Which of the crystals of three elements has the minimum direct gap we want

Here is how I searched the 9 crystals of three elements for one with a minimum direct gap of 0.867 eV, to within 0.200 eV. Each minimum direct gap was calculated separately with HSE06 in VASP. The crystal structures themselves had been relaxed beforehand with PBEsol.

The mean atomic mass, which did not need calculating, is given for each candidate in the table below.

| candidate | mean atomic mass (u) |
|---|---|
| ScTaO4 (Pnc2) | 48.3 |
| B3Sb2As (I-4m2) | 58.5 |
| GaIn4Sb5 (Imm2) | 113.8 |
| CdHg2Te3 (Cm) | 149.4 |
| ZrPdGe (half-Heusler) | 90.1 |
| AlCuCl4 (P-42c) | 38.7 |
| Si2P2S (Cmc2_1) | 30.0 |
| Ga2InP3 (P3m1) | 57.9 |
| TiGeO4 (P6_3) | 30.7 |

Among crystals of three elements, a higher mean atomic mass has mostly gone with a smaller minimum direct gap in earlier results, which helped decide which candidate to try.

To begin with I took TiGeO4, which gave 6.123 eV.

Being too high, the result pointed to a crystal with a higher mean atomic mass. That was CdHg2Te3, at 149.4 u, with a result of 0.402 eV.

This was too low, which called for a lower mean atomic mass. I chose GaIn4Sb5 at 113.8 u, and the result was 0.434 eV.

To bring the value up, the next candidate needed a lower mean atomic mass, so I took ZrPdGe (90.1 u), which gave 1.738 eV.

No match turned up. Based on the rule behind the search and on what we have so far, the mean atomic mass of the crystal we are after ought to lie between 90.1 u and 113.8 u. The untried candidates all fall outside that range, so the search stops here, with GaIn4Sb5 at 0.434 eV as the closest result.